**Which pressure gives Li2Te (antifluorite) the wanted density**

Calculations with r2SCAN in the unnamed plane-wave code serve to determine the pressure at which Li2Te (antifluorite) reaches a density of 3.821 g/cm³, within 0.030 g/cm³. The accessible settings are limited to 0, 2, 4 and 6 GPa, and no intermediate values can be run.

At 6 GPa, the first run gives 4.003 g/cm³. Because pressure raises the density, a value that is too high indicates which side to search next. The choice is 2 GPa, giving 3.632 g/cm³.

A straight line through the last two runs reaches the target at about 4.0 GPa. The nearest available setting is 4 GPa, which gives 3.829 g/cm³. This meets the target of 3.821 g/cm³ within the tolerance, and no further runs are needed after three runs.